The target is a minimum direct gap of 4.529 eV for Mg5ZnO6 (P2/m), with an accepted deviation of 0.010 eV. The required strain along [001] under uniaxial stress is found from a series of r2SCAN calculations in VASP 6.6.1. The geometries are those obtained from an earlier relaxation with PBE. No setting other than -3.6, -2.4, -1.2 and 0 % can be used in a run.

The search is started at −1.2 %, where 4.409 eV is found. This value is below the target. Since the direction of the required change cannot be inferred from a single run, a second run is made at −2.4 %, which gives 4.486 eV. A linear estimate places the target at about −3.1 %. Since −3.6 % is the nearest setting available, the next run is made there, with a result of 4.527 eV. With this result inside the tolerance, the search is complete after three runs.

For reference, all runs are tabulated below in order of execution.

| strain (%) | minimum direct gap (eV) |
|---|---|
| −1.2 | 4.409 |
| −2.4 | 4.486 |
| −3.6 | 4.527 |